## Searching crystals of four elements for a wanted elastic constant C12

The task is to find a crystal with an elastic constant C12 of 45.30 GPa among 9 crystals of four elements. A result within 5.00 GPa counts. We run PET-MAD-S 1.6 in UPET 0.3.1, one candidate at a time.

We already know the mean nearest-neighbour distance of every candidate from earlier calculations. Here they are.

```
candidate  structure  mean nearest-neighbour distance (Å)
RbPb2PBr2      P-6m2                                 3.15
YAl2InN4         I-4                                 1.99
BaPd2GeP        P4mm                                 2.71
WMoSi2Ge2       P4mm                                 2.61
CsSnBrCl2     P4/mmm                                 3.04
ScAl2BSb4       P3m1                                 2.55
Cs2Na2PBr       P4mm                                 3.16
AlBSbN           R3m                                 1.99
HfRuWC         P-6m2                                 2.32
```

Here a rule from crystals of four elements helps. As the mean nearest-neighbour distance goes up, the elastic constant C12 mostly goes down in these crystals. We choose accordingly.

Candidate one is CsSnBrCl2, with a result of 12.81 GPa.

To bring the value up, the next candidate has a smaller mean nearest-neighbour distance: BaPd2GeP (2.71 Å). The result is 44.66 GPa.

That does it. BaPd2GeP gives 44.66 GPa and meets the target of 45.30 GPa, after two runs.